At which pressure does the density of Si6Ge7Pb2C (P3m1) reach 5.23 g/cm³, within 0.01 g/cm³? Calculations with r2SCAN in the unnamed plane-wave code answer this. The calculations are limited to 0, 0.5, 1 and 1.5 GPa.

At 0 GPa, the starting value is 5.20 g/cm³.
With the value too low and given that pressure raises the density, the search continues at 1 GPa: 5.27 g/cm³.
From a straight line through the last two runs, the estimate is 0.43 GPa. The run at 0.5 GPa, nearest to it, gives 5.23 g/cm³.
That matches 5.23 g/cm³ within tolerance, so the search stops here, after three runs.